Picking a crystal by its elastic constant C11 from crystals that contain silver

The goal is an elastic constant C11 of 41 GPa, to within 6 GPa, among 14 crystals that contain silver. Candidates are calculated one after another with PET-OMAD-S in UPET 0.3.1. Previous calculations provide the volume per atom for each candidate, shown in the table.

```
candidate	volume per atom (Å³)
MgCdAg2 (Heusler)	17.817
Mg2AlAgSe4 (I-42m)	25.097
GaAgSe2 (I-42d)	24.305
ScAgO2 (P6_3/mmc)	13.538
AgPtMo6 (Pm-3)	15.312
Zn2InAgSe4 (I-42m)	24.712
Rb2InAgBr6 (Fm-3m)	31.995
LiAgCl2 (P4/mmm)	19.053
AgAu2Sn (P-6m2)	21.137
SrAg2Ge2 (I4/mmm)	20.822
AlGaAg2S4 (I-4)	20.816
Cs2YAgI6 (P4/mmm)	43.107
AgPtBi2 (P-3m1)	23.825
InAg3 (Cu3Au type)	17.755
```

In earlier results for crystals that contain silver, volumes per atom and elastic constants C11 mostly move in opposite directions: a larger volume per atom, a lower elastic constant C11. The selection follows this trend.

We start with AgAu2Sn and obtain 85 GPa.

The result is above the target. We move to a larger volume per atom and take GaAgSe2 (24.305 Å³), which gives 73 GPa.

Linear estimate: volume per atom ≈ 32.753 Å³. Closest remaining candidate: Rb2InAgBr6, at 31.995 Å³. Result: 48 GPa.

The value exceeds the target, so the next candidate has a larger volume per atom. Cs2YAgI6, at 43.107 Å³, gives 42 GPa.

This crystal is the one sought, and the search ends here.